We look for the biaxial strain in the plane normal to [111] that brings the volume per atom of HfC (rock salt) to 12.54 Å³, with a tolerance of 0.03 Å³, using PBEsol calculations in the unnamed code. The set of available settings is limited to -2.5, -2.08, -1.25, -0.83, -0.42, 0, +0.42, +0.83, +1.25, +1.67, +2.08 and +2.5 %.

The first run, at 0 %, gives 12.22 Å³. Our value is too low. It is known that stretching a crystal usually gives it more volume, so the search continues with +2.08 %. This gives 12.59 Å³. A linear estimate from the last two runs puts the target at about +1.80 %. The nearest setting we can use is +1.67 %, giving 12.52 Å³. The target of 12.54 Å³ is reached at +1.67 %, which gives 12.52 Å³. This took three runs.